# A search among crystals of space group Imm2 for a prescribed band gap

The target is a band gap of 0.68 eV, within 0.07 eV, among 10 crystals of space group Imm2. The band gap is obtained for one candidate at a time from PBEsol calculations in FLEUR MaX-R8.1. Prior to these calculations, all structures were relaxed with PBE.

The table below lists the candidates together with their mean atomic masses, which are already known.

| candidate | mean atomic mass (u) |
|---|---|
| Ga2InN3 | 49.4 |
| AlB2N3 | 15.1 |
| MgCr4FeO8 | 29.7 |
| Ga2InSb3 | 103.3 |
| Ga2InP3 | 57.9 |
| ZrTi2SnO8 | 36.1 |
| Ga2InAs3 | 79.8 |
| GaIn2As3 | 87.4 |
| AlGaInN3 | 42.3 |
| SrAl2In2 | 74.2 |

Earlier results for crystals of space group Imm2 show that those with a higher mean atomic mass mostly have a smaller band gap. This guides the choice of candidates.

For Ga2InAs3, the first candidate, the calculated band gap is 0.00 eV. With the value too low, Ga2InP3 is chosen next for its lower mean atomic mass of 57.9 u. Its result is 0.95 eV. A straight line through the last two results puts the target at a mean atomic mass of about 64.1 u. Of the remaining candidates, SrAl2In2 comes nearest (74.2 u), and it gives 0.00 eV. After three runs, no crystal satisfying the criterion has been found. The results obtained and the rule that directed the search indicate a mean atomic mass in the range from 57.9 u to 74.2 u for the wanted crystal. No candidate that has not yet been tried lies in this range. The nearest value recorded is 0.95 eV, for Ga2InP3.